**Finding a crystal with a chosen mean nearest-neighbour distance among crystals of three elements**

Among 14 crystals of three elements, we are looking for one whose mean nearest-neighbour distance is 2.7372 Å, to within 0.0500 Å. Each candidate is calculated in turn with optB88-vdW in VASP 6.6.1. The mean atomic mass of the candidates is already available and is listed here.

| candidate | mean atomic mass (u) |
|---|---|
| TaNbW2 (C2/m) | 160 |
| Ge2Bi2O7 (Fd-3m) | 61 |
| YScSb4 (Amm2) | 103 |
| B2PN (P-6m2) | 17 |
| SiGeO4 (I-4) | 27 |
| Mn3AlIr4 (Im-3m) | 120 |
| TaCo2Rh (P4/mmm) | 100 |
| AlBN2 (P-6m2) | 16 |
| NiPtRu2 (P2/m) | 114 |
| NaLuSe2 (R-3m) | 89 |
| Y6Al2O (Fm-3m) | 67 |
| Hg2SeS (Cm) | 128 |
| Sn3SeS2 (P-3m1) | 83 |
| LuScS2 (P4/mmm) | 71 |

For crystals of three elements, earlier results point to a simple trend: the mean atomic mass and the mean nearest-neighbour distance tend to rise together, so a higher mean atomic mass mostly means a larger mean nearest-neighbour distance. That trend guides our choice.

1. The search opens with Ge2Bi2O7, whose calculated mean nearest-neighbour distance is 2.0379 Å.
2. The value lies below the target, so we turn to Hg2SeS, whose mean atomic mass of 128 u is higher. It comes out at 2.6246 Å.
3. Too low. The next candidate should have a higher mean atomic mass, so we pick TaNbW2, with 160 u, and get 2.8007 Å.

Here the search stops. If we follow the rule that guided it and take the results so far into account, the wanted crystal should have a mean atomic mass no lower than 128 u and no higher than 160 u. No untried candidate lies in that interval. Our closest result was for TaNbW2, which gave 2.8007 Å.